## Search among crystals that contain potassium for a wanted formation energy

Among 12 crystals that contain potassium, one with a formation energy of -0.6925 eV/atom to within 0.0800 eV/atom was sought. Candidates were calculated one at a time with PBE in the unnamed code.

Earlier calculations provide the volume per atom of each candidate, as given in the table below.

```
candidate    structure  volume per atom (Å³)
KSbS2             R-3m                  26.6
K2MnPI            Ima2                  34.5
K2PbAs2           Ibam                  36.8
K2Au2GeSe4        Fddd                  29.8
Cs9K3In2As6         Pm                  41.8
KTi2BiO6        P4/mmm                  12.1
KTi2AlO6        P4/mmm                  11.5
K2GeAs2           Ibam                  31.9
KPd2As2         P4/mmm                  21.0
KGdIr2Se6       P4/mmm                  23.9
K2TaSbO6        P4/mmm                  13.0
K4ZnAsP            R3m                  36.2
```

Since, for crystals that contain potassium, a larger volume per atom has mostly been found together with a higher formation energy, this trend served as a guide for the choice.

First in line is K2MnPI, yielding -0.5724 eV/atom.

As the value is above the target, K2GeAs2 is chosen next for its smaller volume per atom of 31.9 Å³, and it gives -0.4065 eV/atom.

With K2GeAs2, the result departs from the target instead of approaching it, so the volume per atom cannot be the only factor. As the value is above the target, KSbS2 is chosen next for its smaller volume per atom of 26.6 Å³, and it gives -0.6987 eV/atom.

This crystal is therefore the one sought, and the search ends here.